For Nb (bcc), the question is which biaxial strain in the (001) plane yields a Drude plasma energy of 9.33 eV, within 0.01 eV. The answer is sought through optB86b-vdW calculations performed with VASP 6.6.1. The structures used here are those obtained from an earlier relaxation with PBEsol. Only the settings -1.5, -0.75, 0, +0.75 and +1.5 % are accessible to the calculations.

The search begins at 0 %, which gives 9.37 eV. The first value lies above the target. To determine which way to proceed, a second calculation is made at −0.75 %, giving 9.44 eV.

A straight line through the last two runs reaches the target at about +0.43 %. The nearest available setting, +0.75 %, gives 9.33 eV. With this result inside the tolerance, the search stops.

Table of all runs, listed in the order of execution:

\begin{tabular}{lr}
\hline
strain (\%) & Drude plasma energy (eV) \\
\hline
0 & 9.37 \\
-0.75 & 9.44 \\
0.75 & 9.33 \\
\hline
\end{tabular}